# Candidates among crystals of space group R3m that contain silver with a prescribed bulk modulus

We sought, among 8 crystals of space group R3m that contain silver, one with a bulk modulus of 120 GPa, within 3 GPa. The bulk modulus was calculated for one candidate at a time, using SevenNet-0 in SevenNet 0.13.0.

Below, the candidates are listed together with their formation energy, taken from earlier calculations.

| candidate | formation energy (eV/atom) |
|---|---|
| Al2CuAg | −0.046 |
| AlAgSeO | −1.098 |
| YAgTeO | −1.454 |
| Co2CuAg | 0.177 |
| CrAgTeSe | −0.276 |
| YAgSO | −1.717 |
| Cu3AgPt | 0.025 |
| YAgSeO | −1.632 |

In earlier results for crystals of space group R3m that contain silver, those with a higher formation energy were mostly found to have a higher bulk modulus, and the candidates were selected accordingly.

For YAgTeO, the first candidate, the calculated bulk modulus is 44 GPa. Next, Co2CuAg was chosen for its higher formation energy of 0.177 eV/atom, since the previous value was too low. It yields 120 GPa. No other candidates were needed, because this crystal meets the target of 120 GPa within the tolerance.